Finding the biaxial strain in the plane normal to [001] that gives GaAs (rock salt) the wanted volume per atom

Task: find the biaxial strain in the plane normal to [001] at which the volume per atom of GaAs (rock salt) reaches 17.73 Å³, within 0.09 Å³. We answer this with r2SCAN calculations in the unnamed plane-wave code. You can run the calculation at -4.94, -0.16, 0 and +2.53 %, but at no other setting.

The search starts at 0 %, with a result of 18.93 Å³.
The current value is too high. Because stretching a crystal usually gives it more volume, the next setting is −4.94 %. This run gives 17.74 Å³.
This is close enough to 17.73 Å³. We stop after two runs.